### Screening of crystals of space group Cm by band gap

Goal: find among 11 crystals of space group Cm one with a band gap of 0.451 eV within 0.070 eV. Candidates are calculated one after another using optB88-vdW in CP2K 2026.2. The crystal structures were relaxed beforehand with PBE.

Known mean atomic mass of each candidate:

| candidate | mean atomic mass (u) |
|---|---|
| ZrHf6TiN8 | 82.63 |
| GaInBSb3 | 93.44 |
| Al2In4P3N3 | 54.02 |
| Al4In3As2P5 | 54.08 |
| Al6Sb3AsP2 | 55.34 |
| NaLi3Ta2Nb2O12 | 39.18 |
| Si2Ge | 42.93 |
| Al3InAs3N | 54.32 |
| Al2Ga3InN6 | 38.50 |
| Ti4SN4O | 29.56 |
| TiTa2W2 | 155.49 |

Known trend for crystals of space group Cm: as mean atomic mass rises, band gap mostly falls. The choice of candidates follows this.

The first candidate is Ti4SN4O. Its band gap comes out as 1.667 eV.

That is too high. Next comes a crystal with a higher mean atomic mass: Al6Sb3AsP2, at 55.34 u. It gives 0.415 eV.

This crystal fits. The search is complete after two runs.